Matching a formation energy within crystals that contain selenium

The goal is to find, among 12 crystals that contain selenium, one with a formation energy of -0.44 eV/atom ± 0.05 eV/atom. Each candidate is calculated with PET-MAD-S 1.6 in UPET 0.3.1. The table below lists the known mean atomic mass for every candidate.

```
candidate     structure  mean atomic mass (u)
Sr4ScNbSe8         C2/m                    80
Cd2SeS               Pm                    84
Rb5CuSe3          P-62m                    81
Zn3Hg5Se4S4          Cm                   103
Cd6Se5S            P3m1                    92
Mg3SeS2           I-4m2                    36
ZnCd3Te2SeS          Cm                    96
Zn2Cd2HgSe5        P3m1                    95
MgZn2CdSe2S2      P-42m                    61
PSe2F              Amm2                    52
CdSe             P3_221                    96
Sn4Te3SeS4          R3m                    89
```

Previous results for crystals that contain selenium show mean atomic mass and formation energy rising together in most cases, with a higher mean atomic mass usually paired with a higher formation energy. This guides the selection.

First, CdSe is calculated, giving a formation energy of -0.68 eV/atom. The value falls short. Zn3Hg5Se4S4, with a higher mean atomic mass of 103 u, is tried next and gives -0.46 eV/atom. With this result, the sought crystal is found and the search is complete.